The aim of this part is to find the biaxial strain in the (001) plane at which the band gap of SnSiO4 (Pc) reaches 3.143 eV, to within 0.010 eV, using r2SCAN calculations in GPAW. Only the settings -2, -1, 0, +1 and +2 % were available for the runs.

Starting at 0 %, the calculation returns 3.314 eV. As the value so far is too high and one run gives no direction, a second calculation at -1 % was carried out, with the result 3.387 eV. Drawing a straight line through the last two results, the target would be reached at about +2.3 %. The closest setting available is +2 %, and it gives 3.146 eV. That is within the tolerance, so this run concluded the search.

All the runs discussed so far are summarised below in the sequence in which they were performed.

| strain (%) | band gap (eV) |
|---|---|
| 0 | 3.314 |
| -1 | 3.387 |
| 2 | 3.146 |